Picking a crystal from crystals that contain gallium by its band gap

In this example we had 9 crystals that contain gallium and wanted to find one with a band gap of 0.5 eV, within 0.1 eV. We calculated the band gap with LDA in GPAW 26.7.0, one candidate at a time. As a first step, done beforehand, the crystal structures had been relaxed with PBE.

The mean atomic mass of each candidate was known beforehand and is listed below.

```
candidate,structure,mean atomic mass (u)
GaIn2Sb3,C222_1,111
Al3GaSbAs2P,Amm2,57
Zn2GaNi,P4/mmm,65
Al2GaInS6,Cm,43
Ga2AsP,P2/m,61
Al5GaP6,Pmm2,33
Ga3InO6,Cm,42
Ga3In3SbAs2P3,Pm,77
Ga2Ag2TeS3,C2,72
```

We used a trend seen in earlier results for crystals that contain gallium: those with a higher mean atomic mass mostly had a smaller band gap. This guided which candidate we picked. We began with GaIn2Sb3 and obtained a band gap of 0.0 eV. The last value was too low, so we looked for a lower mean atomic mass. With 72 u, Ga2Ag2TeS3 fit, and it gave 0.5 eV. Its result fell within the tolerance of the target, and we ended the search after two runs.